Task: find the pressure at which AlIn4BN6 (P3m1) has a volume per atom of 12.292 Å³ (tolerance 0.060 Å³). Method: CHGNet 0.3.0, in the chgnet package. Restriction: the setting is limited to 0, 4, 8, 12 and 16 GPa.

At 0 GPa, the first run gives 13.491 Å³. The value so far is too high. Since pressure lowers the volume per atom, the next setting is 4 GPa, on the side this indicates. It gives 13.099 Å³. Estimate (straight line, last two runs): 12.2 GPa. Available setting closest to it: 12 GPa, with 12.567 Å³. The linear estimate is about 16.1 GPa, and the nearest setting available is 16 GPa. It gives 12.274 Å³. This is close enough to the target, and the search ends here after four runs.